# Finding the right strain along [11-20] under uniaxial stress for a target uniaxial stress of HfTiCN (R-3m)

Using PET-OMAD-S in UPET 0.3.1, we search for the strain along [11-20] under uniaxial stress that gives HfTiCN (R-3m) a uniaxial stress of -4.4 GPa, within a tolerance of 0.8 GPa. Calculations can be done at -2, -1, +1 and +2 % and at no other settings.

Starting at -2 %, we obtain -8.0 GPa. We are too low at the moment. Recall that more stretching needs more tensile stress. Following that, we try +1 % next, which gives 3.8 GPa. A linear estimate from the last two points puts the target near -1.1 %, so we run at -1 %, the closest setting, and get -3.9 GPa. That meets the target, so we stop after three runs.

The following table gathers the runs discussed above and keeps the order in which they were run.

| strain (%) | uniaxial stress (GPa) |
|---|---|
| -2 | -8.0 |
| 1 | 3.8 |
| -1 | -3.9 |